## Selecting one of the crystals of space group R-3m by its minimum direct gap

The question here is which of 13 crystals of space group R-3m has a minimum direct gap of 1.18 eV, to within 0.20 eV. I calculated the minimum direct gap of the candidates one after another with rSCAN, using VASP. The structures used here had been relaxed with PBE in advance.

The following table lists the mean atomic mass, already known for every candidate.

| candidate | mean atomic mass (u) |
|---|---|
| Si3Ge3N8 | 30 |
| NaLaO2 | 48 |
| BaNb2Bi2O11 | 57 |
| Sr2IN | 79 |
| BaNb2V2O11 | 38 |
| Sr2BrN | 67 |
| Sr2NF | 52 |
| MgZnO2 | 30 |
| NaScO2 | 25 |
| Si5GeN8 | 23 |
| NaYO2 | 36 |
| CsPt2Se3 | 127 |
| AlIn3Cd2O8 | 52 |

I chose candidates using a trend seen in earlier results for crystals of space group R-3m: those with a higher mean atomic mass mostly have a smaller minimum direct gap. My first calculation was for Si5GeN8, giving 2.92 eV. That is too high. Moving to a higher mean atomic mass, I calculated BaNb2Bi2O11, whose mean atomic mass is 57 u, and found 1.11 eV. This agrees with 1.18 eV within the tolerance, so no further candidates needed to be examined.